# Target volume per atom of Al7GaN8 (P3m1): search over pressure

At which pressure does the volume per atom of Al7GaN8 (P3m1) reach 10.58 Å³, within 0.02 Å³? This is determined by calculations with PBE in VASP. No settings other than 0, 1.5, 3 and 4.5 GPa were considered in the calculations.

The first run, at 3 GPa, gives 10.61 Å³.

The next run used 4.5 GPa, which gave 10.53 Å³. This setting was chosen on the side indicated by physics, since pressure lowers the volume per atom and the preceding value was too high.

The closest result, 10.61 Å³, was obtained with 3 GPa, but it lies outside the tolerance, as does the result for the other neighbouring setting. Of the two settings, 3 GPa and 4.5 GPa, neither reaches 10.58 Å³, which lies between their results. Linear interpolation gives about 3.6 GPa.